The density of CaFeSO (Cmc2_1) depends on the pressure. Target: 3.730 g/cm³, tolerance 0.020 g/cm³. Each run is a PBE calculation in VASP. Runs are possible at 0, 2, 4 and 8 GPa only.

We begin at 0 GPa and get 3.535 g/cm³. It is known that pressure raises the density. The value is too low, so 2 GPa is the next setting. It gives 3.637 g/cm³.

A linear estimate puts the target near 3.8 GPa. The run at 4 GPa, the nearest available, gives 3.730 g/cm³. The target was 3.730 g/cm³. This result is within the tolerance, so the search stops.